The question is which strain along [0001] under uniaxial stress gives Li3AlH6 (R-3) a band gap of 4.01 eV, allowing 0.01 eV. It is settled by MS2 calculations in GPAW. Of all possible settings, only 0, +1, +2 and +3 % are covered by calculations.

At 0 %, the starting point, the result is 4.20 eV.
Too high a value at the very first setting, which lies at one end of the range, leaves settings on one side only. Of these, +2 % is tried next and gives 4.07 eV.
The last two runs, joined by a straight line, point to roughly +2.9 %. +3 % is the closest setting available and yields 4.01 eV.
With that, the result lies within the tolerance, and the search stops after three runs.